## Crystals that contain molybdenum: selection by maximum zone-centre phonon frequency without LO shift

A search was made among 13 crystals that contain molybdenum for a maximum zone-centre phonon frequency without LO shift of 144.73 cm⁻¹, within 30.00 cm⁻¹, with each candidate calculated in turn using MACE-MPA-0 in MACE 0.3.16.

The table below gives the known mean atomic mass of each candidate.

| candidate | structure | mean atomic mass (u) |
|---|---|---|
| Ca2ZnMoO6 | I4/m | 34 |
| Ta3MoSi2 | Fmm2 | 116 |
| Ta2NbMoC4 | C2/m | 75 |
| ZrRuMo4N6 | P3m1 | 55 |
| Zr3Ru2MoSi3 | Amm2 | 73 |
| Zn12WMo | R-3m | 76 |
| Ir3Mo | Cu3Au type | 168 |
| CuPtRuMo9 | P4mm | 102 |
| Cd2MoSiO7 | Cm | 42 |
| La2MoSbSe2 | P-4m2 | 109 |
| Nb3Mo3C4 | P4mm | 61 |
| TaCrMoC3 | P3m1 | 61 |
| WMoN2 | P-3m1 | 77 |

Among crystals that contain molybdenum, a higher mean atomic mass had been found mostly to go with a lower maximum zone-centre phonon frequency without LO shift in earlier results. The search made use of this trend. Zn12WMo was calculated first, and its maximum zone-centre phonon frequency without LO shift was found to be 264.21 cm⁻¹. As the value exceeded the target, the next candidate was CuPtRuMo9, whose mean atomic mass was higher at 102 u. The result was 205.81 cm⁻¹. By a linear estimate from the two latest results, the target corresponds to a mean atomic mass of about 129 u. The closest remaining candidate, Ta3MoSi2 at 116 u, yielded 330.63 cm⁻¹. Contrary to the rule of thumb, the calculation for Ta3MoSi2 led away from the target. The mean atomic mass was therefore not a complete guide. To lower the result, a candidate with a higher mean atomic mass was selected, namely Ir3Mo (168 u). It gave 145.04 cm⁻¹. This result identified the crystal that had been sought, after four runs.